### Tuning the mean nearest-neighbour distance of Sn (diamond) through the strain along [001] under uniaxial stress

Aim: find the strain along [001] under uniaxial stress at which Sn (diamond) has a mean nearest-neighbour distance of 2.8866 Å, within 0.0005 Å, using PBE in VASP 6.6.1. Runs are possible only at -1.6, -0.8, 0, +0.8 and +1.6 %.

At +0.8 %, the first run gives 2.8849 Å. The current result is too low. This points to +1.6 %, because stretching a crystal usually moves its atoms apart, and the run at +1.6 % gives 2.8875 Å. The results for +0.8 % and +1.6 % lie on either side of the target 2.8866 Å, but neither is within tolerance. The closest is +1.6 % at 2.8875 Å. A straight line between the two results reaches the target at about +1.32 %.